This entry determines, by PET-MAD-S 1.6 calculations in UPET, the strain along [0001] under uniaxial stress at which ZnS (P6_3mc) attains a mean nearest-neighbour distance of 2.3359 Å within 0.0005 Å. The available settings are limited to -0.75, 0, +0.75 and +1.5 %. No other settings can be run.

The run at 0 % comes first and gives 2.3341 Å. I next try +1.5 %, because the current value is too low and stretching a crystal usually moves its atoms apart. The run gives 2.3373 Å. On a straight line through the last two runs the target lies at about +0.84 %, so I go to +0.75 %, the nearest setting on offer. It gives 2.3357 Å. This result lies close enough to 2.3359 Å, and the search ends after three runs.